We search for the biaxial strain in the (0001) plane that sets the volume per atom of NaNbSe2 (P6_3/mmc) to 21.23 Å³ within 0.08 Å³. Each run uses MACE-MPA-0 in MACE. Calculations are available only at -2.4, -1.2, 0, +1.2 and +2.4 %.

The initial setting is 0 %. It yields 20.84 Å³. The current result is too low. It is known that stretching a crystal usually gives it more volume. This points to +2.4 %, which yields 21.63 Å³. A linear estimate from the last two runs points to about +1.2 %. We run the closest available setting, +1.2 %. This yields 21.23 Å³. The search is complete after three runs, as this result lies within the tolerance.